Adjusting pressure to reach a target density for MgGeN2 (R3m)

This section describes a search for the pressure at which the calculated density of MgGeN2 (R3m) equals 4.74 g/cm³ within 0.02 g/cm³. All runs used PET-OMAD-S as implemented in UPET 0.3.1. Runs are available at 0, 5, 10 and 15 GPa and at no other settings.

The initial setting of 10 GPa results in 4.61 g/cm³. The value obtained so far is too low. Since pressure raises the density, the next run was made at 15 GPa, which gives 4.74 g/cm³. With the target of 4.74 g/cm³ now matched within the tolerance, the search ends after two runs.